Calculations with HSE06 in the unnamed code are used to find at which biaxial strain in the (001) plane the volume per atom of GaCuS2 (I-42d) comes to 18.835 Å³, within 0.020 Å³. The available settings are -1.5, -0.75, 0, +0.75 and +1.5 %. No other settings can be run.

First run: 0 %, giving 18.949 Å³. So far the value is too high. We know that stretching a crystal usually gives it more volume. The search therefore moves to −1.5 % and obtains 18.704 Å³. Drawing a straight line through the last two results gives about −0.70 %. At −0.75 %, the nearest setting, the result is 18.830 Å³. This lies within the tolerance. The search stops here, after three runs.

Table of all runs, in the order carried out:

| strain (%) | volume per atom (Å³) |
|---|---|
| 0 | 18.949 |
| −1.5 | 18.704 |
| −0.75 | 18.830 |